The question here is which biaxial strain in its plane gives MoO3 (single layer) a band gap of 2.18 eV, within 0.03 eV. It is answered by a series of revPBE calculations in ABINIT. The crystal structures were relaxed beforehand with a different method, PBE. Calculations are available only at the settings -1.6, -0.8, 0, +0.8 and +1.6 %.

The initial run is made at 0 % and gives 1.93 eV. Since the result is too low and its dependence on the setting is not yet known, a second calculation is made at -1.6 %, giving 1.66 eV. A straight line fitted to the previous two runs crosses the target at about +1.48 %. The next calculation uses the closest available setting, +1.6 %, and yields 2.17 eV. This is close enough to the target of 2.18 eV, and the search stops.

Each run mentioned above appears in the table below, listed in the order of its calculation.

```
strain (%),band gap (eV)
0,1.93
-1.6,1.66
1.6,2.17
```